## Finding the biaxial strain in its plane at which Sn2TeSe (single layer) reaches a given effective hole mass

We seek the biaxial strain in its plane at which Sn2TeSe (single layer) has an effective hole mass of 0.161 mₑ, to within 0.007 mₑ. The effective hole mass is calculated with HSE06 using VASP. Consider only -1, 0, +1 and +2 %, since runs at any other setting are not possible here.

The first run, at 0 %, gives 0.193 mₑ. This is too high. One run does not show which direction lowers the value, so a second run is made at +2 %. It gives 0.296 mₑ. The line through the two most recent results meets the target at roughly −0.6 %. Rounded to an available setting, this is −1 %, giving 0.158 mₑ. The result is within the tolerance of the target value, so no further run is needed. The search took three runs.